**Finding the share of N replaced by S that gives TaNbVN3 (P-6) a chosen distance to the site's neighbours**

This section asks what share of N replaced by S brings the distance to the site's neighbours of TaNbVN3 (P-6) to 2.311 Å. A tolerance of 0.007 Å applies, and the calculations use PBEsol in the unnamed code. Calculations are available only at 0, 5.56, 11.11 and 16.67 %.

The initial run is made at 11.11 % and gives 2.299 Å.
The value so far falls short of the target. To find the direction, a second run is made at 16.67 %, which gives 2.316 Å.
This result is within the tolerance. No further run is needed.